Goal: a surface energy of 0.98 J/m², to within 0.03 J/m². The candidates are 10 films that contain palladium. PET-OMat-S calculations in UPET 0.3.1 are run for one at a time.

Each candidate has a known mean nearest-neighbour distance. These values come from earlier calculations and are listed below.

```
candidate	crystal structure	film	mean nearest-neighbour distance (Å)
TiAlPdAs(100)	Pmn2_1	3.6 Å	2.433
PdPtSi(10-10)	P-62m	16.8 Å	2.434
HfPdBi(110)	I4mm	11.9 Å	2.805
Ca2Pd2Ge(100)	Fdd2	7.4 Å	2.675
ZrPd7As2(100)	I4/mmm	4.0 Å	2.534
CoPdAs(001)	Pnma	10.4 Å	2.392
LiMgHgPd(110)	F-43m	6.9 Å	2.748
PdPtGe2(010)	P2_1/m	7.3 Å	2.493
PdBiSb(001)	P-1	19.0 Å	2.792
PdIrSi2(010)	Pmn2_1	10.8 Å	2.417
```

The choice is guided by earlier results. In films that contain palladium, a larger mean nearest-neighbour distance mostly comes with a lower surface energy.

First up: HfPdBi(110), with a surface energy of 0.91 J/m².

Below target, so the search turns to a smaller mean nearest-neighbour distance. PdBiSb(001) has 2.792 Å and gives 0.26 J/m².

PdBiSb(001) did not follow the trend. Its result lies further from the target. Clearly mean nearest-neighbour distance is only part of the picture. The search goes on. Being below the target, this pointed towards a smaller mean nearest-neighbour distance, so I took PdPtGe2(010) next, with a mean nearest-neighbour distance of 2.493 Å, and got 0.99 J/m².

Close enough. This is the crystal with a result near 0.98 J/m², and no more candidates are needed.